# Candidates from crystals that contain antimony with a target minimum direct gap

Candidates: 10 crystals that contain antimony. Target: a minimum direct gap of 0.22 eV, within 0.04 eV. Method LMBJ, code VASP, one candidate per run. The crystal structures had been relaxed beforehand with r2SCAN. For all candidates, the mean atomic mass is known beforehand:

<table>
<tr><th>candidate</th><th>mean atomic mass (u)</th></tr>
<tr><td>AlGa2Sb2As (Imm2)</td><td>81</td></tr>
<tr><td>AlIn2Sb3 (P3m1)</td><td>104</td></tr>
<tr><td>Ga3Sb2As (Imm2)</td><td>88</td></tr>
<tr><td>GaSb (wurtzite)</td><td>96</td></tr>
<tr><td>Al3Sb2As (Imm2)</td><td>67</td></tr>
<tr><td>GaAlSb2 (Pmn2_1)</td><td>85</td></tr>
<tr><td>In3Sb2As (Imm2)</td><td>110</td></tr>
<tr><td>AlGaInSb3 (Imm2)</td><td>96</td></tr>
<tr><td>GaSb (zinc blende)</td><td>96</td></tr>
<tr><td>BaHfSb2O8 (P-3m1)</td><td>57</td></tr>
</table>

For crystals that contain antimony, previous results link a higher mean atomic mass to a smaller minimum direct gap in most cases, which informs the next choice. First calculated: Al3Sb2As, at 1.72 eV. Too high. The next choice is GaAlSb2, whose mean atomic mass is higher at 85 u. It yields 1.02 eV. Linear estimate: mean atomic mass about 106 u. Nearest remaining candidate: AlIn2Sb3, at 104 u. Result: 0.71 eV. This is too high, so the next candidate has a higher mean atomic mass: In3Sb2As, with 110 u. It gives 0.19 eV. The target value 0.22 eV is met by this crystal, and the search stops.